At which biaxial strain in the (100) plane does the minimum direct gap of BaSr2Ti3O9 (P4/mmm) come to 2.396 eV, within 0.006 eV? The question is addressed by calculations with LDA+U, carried out in SIESTA 5.4.2. Because the runs were restricted to 0, +1, +2 and +3 %, intermediate settings are not considered here.

At 0 %, the initial calculation yields 2.477 eV. Because the opening run at the extreme end of the range already produced a value above the target, the search could move in one direction only. At +2 % the result was 2.395 eV. The result is close enough to the target value of 2.396 eV, so the search ends after two runs. From interpolation between the runs, a value of exactly 2.396 eV is expected at about +1.98 %.